# A search over crystals of space group P2_1/c for a chosen formation energy

Here the question is which crystal among 10 crystals of space group P2_1/c reaches a formation energy of −0.244 eV/atom, within 0.010 eV/atom. We calculate the formation energy candidate by candidate with rev-vdW-DF2 in Quantum ESPRESSO.

Earlier calculations already give the volume per atom for each candidate, as listed in the following table.

| candidate | volume per atom (Å³) |
|---|---|
| Ge2SeS | 22.23 |
| GeSeS | 25.92 |
| PdPtSe4 | 22.40 |
| GeS2 | 24.18 |
| P2S3 | 21.96 |
| As2S3 | 22.97 |
| Ge3Cl8 | 24.30 |
| TlAuI4 | 40.31 |
| AuCl3 | 26.34 |
| ZnC2S4 | 18.44 |

Earlier results for crystals of space group P2_1/c show that those with a larger volume per atom mostly have a lower formation energy, and we use this to guide the choice of candidates.

We start with GeS2, whose formation energy comes out as −0.397 eV/atom. Because the value is below the target, we look for a smaller volume per atom and take ZnC2S4 (18.44 Å³). Its result is 0.000 eV/atom. From the last two results, a linear estimate gives a volume per atom of roughly 21.97 Å³. Among the candidates left, P2S3 is nearest with 21.96 Å³. The result is −0.249 eV/atom. With this result the search is over, because this crystal is the one being sought.